# Reaching a target strain normal to the plane in LiCl (rock salt) by varying the biaxial strain in the (110) plane

The aim is to find the biaxial strain in the (110) plane at which the strain normal to the plane of LiCl (rock salt) reaches 1.236 %, within 0.100 %. Calculations with PBEsol in VASP are used to answer this. Only the settings -2, -1, +1 and +2 % were available for the runs.

We start at -1 %, where the calculation yields 0.581 %.

At this point the result is too low. It is known that a crystal that is stretched in a plane usually gets thinner across it. This points the search toward -2 %, where the value is 1.213 %. This is within the tolerance of the target, so the search ends here.